**Which strain along [001] under uniaxial stress gives the minimum direct gap we want for Ba3ZrSn2O9 (P4/mmm)**

This search looks for the strain along [001] under uniaxial stress at which the minimum direct gap of Ba3ZrSn2O9 (P4/mmm) hits 1.72 eV to within 0.01 eV, using rev-vdW-DF2 as implemented in CP2K 2026.2. We did not relax the structures again here. They come from an earlier relaxation with PBEsol. Runs are possible only at -0.5, 0, +0.5 and +1 %.

A first calculation at +0.5 % yields 1.68 eV.

That is too low, and a single run does not tell us which way to go, so we make a second run at 0 %. It gives 1.72 eV. That is close enough to 1.72 eV to count, so the search ends after two runs.